**MgGeP2 (I-42d): adjusting the share of P replaced by As to match a given lattice parameter c**

We want the share of P replaced by As that brings the lattice parameter c of MgGeP2 (I-42d) to 10.859 Å, with a tolerance of 0.030 Å. To find it, we run calculations with MACE-MPA-0 in MACE 0.3.16 at several settings. For this exercise, a calculation can be done at 0, 25, 50, 75 and 100 %, but not in between or beyond these values.

We start at 25 %. The result is 10.712 Å. That is too low. From one run we cannot tell which way to go, so we try 50 % next. It gives 10.842 Å. This is within the tolerance, so the search ends here.